Task: determine the strain along [001] under uniaxial stress for which the volume per atom of GaAlAs2 (P-4m2) equals 22.911 Å³ to within 0.010 Å³, using PBEsol calculations in GPAW 26.7.0. We may carry out runs at -3.6, -2.4, -1.2 and 0 % and at no intermediate or additional settings.

We start at 0 % and obtain 23.000 Å³. At present the value is too high. It is known that stretching a crystal usually gives it more volume, so the search moves to -1.2 %. This gives 22.906 Å³. This falls within the tolerance, which ends the search. By interpolation, the setting for exactly 22.911 Å³ is about -1.14 %.